# Search for a target net spin moment per atom among films with (001) faces

Calculations with PBEsol in the unnamed plane-wave code are used to identify, among 13 films with (001) faces, a crystal with a net spin moment per atom of 0.52 μB, within 0.06 μB. Candidates are taken one at a time.

The candidates and their densities of states near the Fermi level, taken from earlier calculations, are as follows.

```
candidate      crystal structure                     film  DOS within 0.2 eV of the Fermi level (states/eV per atom)
Al3Fe4(001)                    –  10 Å, Al at the surface                                                      0.741
Nb2Cu3O8(001)                P-1                   17.3 Å                                                      0.205
Sr2CrO4(001)              I4/mmm                    6.3 Å                                                      0.421
FeNi(001)                   Pmma                   12.9 Å                                                      0.820
LaMnSi2(001)                Cmcm                    8.0 Å                                                      0.626
CuWO4(001)                  P2/c                    7.5 Å                                                      0.189
FeNi2Ru(001)                   –   9 Å, Ru at the surface                                                      1.288
Sr2VO4(001)                    –  13 Å, Sr at the surface                                                      0.360
Co3Ni2Pt(001)           I4_1/amd                   10.5 Å                                                      1.285
NiPd(001)                   C2/m                    4.3 Å                                                      1.658
CoS2(001)                   Pa-3                    8.1 Å                                                      0.480
Co(001)                      fcc                    3.5 Å                                                      1.234
CoRh2Ru(001)                   –   8 Å, Ru at the surface                                                      1.534
```

Earlier results for films with (001) faces show that a higher density of states near the Fermi level mostly goes with a larger net spin moment per atom. This tendency guided the choice of candidates. Al3Fe4(001) is calculated first and gives 1.11 μB. The value exceeds the target. The next candidate therefore has a lower density of states near the Fermi level: Nb2Cu3O8(001), at 0.205 states/eV per atom, which gives 0.22 μB. From the last two results, a linear estimate gives a density of states near the Fermi level of roughly 0.386 states/eV per atom. The nearest remaining candidate, Sr2VO4(001), has 0.360 states/eV per atom and gives 0.11 μB. The result for Sr2VO4(001) moved away from the target, contrary to the rule of thumb, so the density of states near the Fermi level does not alone determine the outcome. The search continues. Since the result is too low, CoS2(001) is chosen next for its higher density of states near the Fermi level of 0.480 states/eV per atom. Its calculated value is 0.00 μB. Contrary to the rule of thumb, CoS2(001) gives a value further from the target. The density of states near the Fermi level is therefore not the sole factor, and the search goes on. To raise the result, a candidate with a higher density of states near the Fermi level is selected: LaMnSi2(001) (0.626 states/eV per atom), giving 0.54 μB. As the result lies within the tolerance, the search ended with this crystal.